## Tuning the volume per atom of Si14GePb (P-42m) by biaxial strain in the (100) plane

This search varies the biaxial strain in the (100) plane for Si14GePb (P-42m). The target is a volume per atom of 21.62 Å³, give or take 0.05 Å³. The calculations use PBEsol in VASP 6.6.1. The settings available for runs are -2, -1, 0, +1 and +2 %, and no others.

A run at 0 % comes first. It gives 21.12 Å³. The value so far is too low. We know that stretching a crystal usually gives it more volume. This points to +1 % as the next setting. It gives 21.36 Å³.

A linear estimate from the last two runs points to about +2.1 %. We run at +2 %, the closest setting available. The result is 21.60 Å³. This is close enough to the target of 21.62 Å³. The search is complete.